**Locating a wanted minimum direct gap among crystals that contain magnesium**

The task is to find, among 9 crystals that contain magnesium, a crystal whose minimum direct gap lies within 0.1 eV of 2.0 eV. Candidates are calculated one after the other with optB88-vdW in VASP 6.6.1. For every candidate, the mean atomic mass is known in advance. The values are as follows.

| candidate | mean atomic mass (u) |
|---|---|
| MgP2O6 (C2/m) | 20 |
| MgBe2P2 (P-3m1) | 21 |
| MgS (rock salt) | 28 |
| MgSb2O6 (C2/m) | 40 |
| MgGeO3 (Cmcm) | 29 |
| Mg2Si (antifluorite) | 26 |
| MgS (P4_2/mnm) | 28 |
| MgCdTe2 (R3m) | 98 |
| MgCu2SiSe2S2 (Fmm2) | 50 |

Since earlier results for crystals that contain magnesium show that those with a higher mean atomic mass mostly have a smaller minimum direct gap, the mean atomic mass of each candidate offered a guide to where its minimum direct gap would lie. The first result is that of MgSb2O6: 1.1 eV. This is too low, so a crystal with a lower mean atomic mass is next: Mg2Si, whose mean atomic mass is 26 u. It gives 2.0 eV. This matches the target of 2.0 eV, so the search stops with this crystal.